# Lattice parameter c of SnSeS (P3m1) as a function of pressure

Search over pressure for SnSeS (P3m1). Goal: lattice parameter c = 5.64 Å within 0.02 Å. Runs: MACE-MPA-0+D3(BJ), MACE. Runs are available only at 0, 1, 2, 3 and 4 GPa.

Initial setting 0 GPa, result 6.00 Å. Value so far is too high. Since pressure usually shortens the lattice parameters, the next setting is 2 GPa, which gives 5.73 Å. A line through the last two results gives about 2.7 GPa. Nearest setting is 3 GPa, result 5.63 Å. That meets the tolerance. No further runs needed.